## Strain along [11-20] under uniaxial stress required for a target Fermi velocity in HfTiCN (R3m)

HfTiCN (R3m): the strain along [11-20] under uniaxial stress is sought at which the Fermi velocity equals 6.659 ×10⁵ m/s within 0.006 ×10⁵ m/s. Runs use rSCAN in VASP. Before these calculations, all structures had been relaxed with PBE. The available settings are limited to -1, -0.5, 0, +0.5 and +1 %.

Run 1 at 0 % yields 6.693 ×10⁵ m/s. The value is too high, and one run does not show the direction. A second run at +0.5 % gives 6.662 ×10⁵ m/s. The target is 6.659 ×10⁵ m/s, and this result is within tolerance. The search ends after two runs.